Target: an in-plane stress of 6.0 GPa ± 0.6 GPa for NbO2 (Pbca). Setting varied: biaxial strain in the (001) plane. Method: MACE-MPA-0 in MACE. Runs are available only at -2, -1, +1 and +2 %.

The first run, at +1 %, gives 3.1 GPa.

The current value is too low, and more stretching needs more tensile stress. This points to +2 % as the next setting. It gives 6.1 GPa. This is within the tolerance, and the search ends.